A target maximum zone-centre phonon frequency without LO shift among crystals of space group Cm that contain sulfur

Among 11 crystals of space group Cm that contain sulfur, we look for a maximum zone-centre phonon frequency without LO shift of 357 cm⁻¹, within 4 cm⁻¹. Calculations with MACE-MPA-0 in MACE handle one candidate at a time. For each candidate, the mean nearest-neighbour distance comes from earlier calculations. They are listed below.

```json
[
  {"candidate": "ZnHg2Se2S", "mean nearest-neighbour distance (Å)": 2.4867},
  {"candidate": "MgHgS2", "mean nearest-neighbour distance (Å)": 2.5012},
  {"candidate": "CaSiGe2S5", "mean nearest-neighbour distance (Å)": 2.3977},
  {"candidate": "CoNiSnS4", "mean nearest-neighbour distance (Å)": 2.2638},
  {"candidate": "Al3InS6", "mean nearest-neighbour distance (Å)": 2.3123},
  {"candidate": "ZrSn3Se2S6", "mean nearest-neighbour distance (Å)": 2.6125},
  {"candidate": "AlGaIn2S6", "mean nearest-neighbour distance (Å)": 2.4124},
  {"candidate": "HfSn3Se2S6", "mean nearest-neighbour distance (Å)": 2.6016},
  {"candidate": "Ag2Sb2Te3S3", "mean nearest-neighbour distance (Å)": 2.5935},
  {"candidate": "TiSn3Se2S6", "mean nearest-neighbour distance (Å)": 2.5355},
  {"candidate": "Ge2Bi2S5", "mean nearest-neighbour distance (Å)": 2.5305}
]
```

The choice of candidates draws on a trend seen in crystals of space group Cm that contain sulfur. There, a larger mean nearest-neighbour distance mostly goes with a lower maximum zone-centre phonon frequency without LO shift.

1. The first candidate is Ag2Sb2Te3S3. Its maximum zone-centre phonon frequency without LO shift comes out at 311 cm⁻¹.
2. This is below the target. A candidate with a smaller mean nearest-neighbour distance should help, and MgHgS2 has one, at 2.5012 Å. Its result is 313 cm⁻¹.
3. That is too low, so the next candidate should have a smaller mean nearest-neighbour distance. The choice is CaSiGe2S5, whose mean nearest-neighbour distance is 2.3977 Å. It gives 354 cm⁻¹.

The result falls within the tolerance. This is the crystal the search set out to find.